Objective: find the strain along [010] under uniaxial stress at which the mean nearest-neighbour distance of YScIn2N4 (Fmmm) reaches 2.3400 Å within 0.0006 Å. Each run is a vdW-DF calculation in SIESTA. Runs are available only at the following settings: -1.5, 0, +1.5 and +3 %.

At 0 %, the calculated value is 2.3475 Å. The current result is too high. It is known that stretching a crystal usually moves its atoms apart. Accordingly, −1.5 % is chosen next. Result: 2.3404 Å. The tolerance is met. No further runs are made.